Searching films that contain bismuth for a chosen ionisation energy

Here we have 8 films that contain bismuth. We want one whose ionisation energy is 4.72 eV, give or take 0.04 eV. The runs use LAK in VASP 6.6.1, one candidate at a time. The structures used here come from an earlier relaxation with PBEsol. We already have the band gap for all candidates from earlier calculations. They are listed below.

| candidate | crystal structure | film | band gap (eV) |
|---|---|---|---|
| NaBiS2(11-20) | R-3m | 8.0 Å | 2.231 |
| BiSb(11-20) | R3m | 6.7 Å | 0.299 |
| Al3BiAs2(100) | I-4m2 | 4.2 Å | 1.338 |
| AgBi2S3Cl(010) | P2_1/m | 7.9 Å | 1.293 |
| MgTiBi2O6(11-20) | R-3 | 11.3 Å | 2.398 |
| Na2YBiS4(11-20) | – | 8 Å, Y at the surface | 3.151 |
| Na3Bi(10-10) | P6_3/mmc | 4.7 Å | 0.221 |
| BiSbTe2Se(010) | Cm | 8.5 Å | 0.625 |

Among films that contain bismuth, a larger band gap mostly goes with a higher ionisation energy. Earlier results show this. It guides our choice.

We begin with BiSb(11-20) and obtain 4.49 eV. This lies below the target. So we move to a larger band gap. BiSbTe2Se(010) has 0.625 eV and gives 4.76 eV. With this crystal the search is complete.